The target is a Debye temperature of 265.2 K, within 10.0 K, and the candidates are 14 crystals that contain tin. Calculations with rev-vdW-DF2 in CP2K 2026.2 are run for one candidate after another. The following table gives the mean nearest-neighbour distance of the candidates, as obtained in earlier calculations.

| candidate | structure | mean nearest-neighbour distance (Å) |
|---|---|---|
| YAuSn | half-Heusler | 2.912 |
| LaSn3 | Cu3Au type | 3.448 |
| Sn5Te4Se | I4/mmm | 3.149 |
| GeSn | zinc blende | 2.701 |
| Si2SnC | Fmm2 | 2.008 |
| SiSn | zinc blende | 2.634 |
| GeSn | wurtzite | 2.694 |
| KSnP | P6_3mc | 2.857 |
| Pd3Sn | Cu3Au type | 2.864 |
| LaSnPb2 | P4/mmm | 3.502 |
| Sn2Pb2TeSe2S | P4/mmm | 3.041 |
| SnC | zinc blende | 2.214 |
| ScAuSn | half-Heusler | 2.814 |
| Sn2TeSe | P4/mmm | 3.145 |

For crystals that contain tin, earlier results indicate that the Debye temperature is mostly lower where the mean nearest-neighbour distance is larger. The search uses this to decide which candidate to try.

For the first candidate, YAuSn, the calculation gives 246.8 K. The result is below the target. The search therefore moves to a crystal with a smaller mean nearest-neighbour distance, ScAuSn (2.814 Å), which gives 267.7 K. This crystal is the one that was looked for, so the search ends here.